# Finding a target volume per atom within crystals of space group R32

Among 15 crystals of space group R32, I search for a volume per atom of 14.00 Å³ within 0.30 Å³, using PBE in GPAW 26.7.0 for one candidate after another.

The table gives the known mean atomic mass of each candidate.

| candidate | mean atomic mass (u) |
|---|---|
| Ca2SiCO6 | 22 |
| Ni3S2 | 48 |
| AlB2N3 | 15 |
| ZrIn2PbO6 | 62 |
| PtRu5 | 117 |
| LaCr2BO6 | 35 |
| BaSc2TiO6 | 37 |
| LaYSc2O6 | 41 |
| Mo3PC2 | 57 |
| LaSc2BO6 | 34 |
| BaSc2ZrO6 | 41 |
| SrAl2SnO6 | 36 |
| Hf3Ga2W3 | 153 |
| VMo2N3 | 47 |
| Zr2CdHgS6 | 69 |

Earlier results for crystals of space group R32 show that those with a higher mean atomic mass mostly have a larger volume per atom. I used this to choose among the candidates.

BaSc2TiO6 comes first, and its volume per atom is 13.52 Å³.

That is too low, so I take a crystal with a higher mean atomic mass next: LaYSc2O6, with 41 u. It gives 13.10 Å³.

Contrary to the rule of thumb, LaYSc2O6 took the value further from the target. The mean atomic mass clearly does not decide everything, and I go on. To bring the value up, I pick Ni3S2, with a higher mean atomic mass (48 u), and get 13.48 Å³.

The last result falls short, so I turn to Mo3PC2, whose mean atomic mass of 57 u is higher. This gives 11.86 Å³.

The result for Mo3PC2 moved away from the target, against the rule of thumb, so the mean atomic mass is not all that counts. I continue the search. To bring the value up, I pick Zr2CdHgS6, with a higher mean atomic mass (69 u), and get 22.88 Å³.

The last two results, joined by a straight line, suggest a mean atomic mass of about 59 u. I take ZrIn2PbO6 (62 u) as the nearest candidate left and get 13.96 Å³.

This crystal meets the target of 14.00 Å³, which ends the search.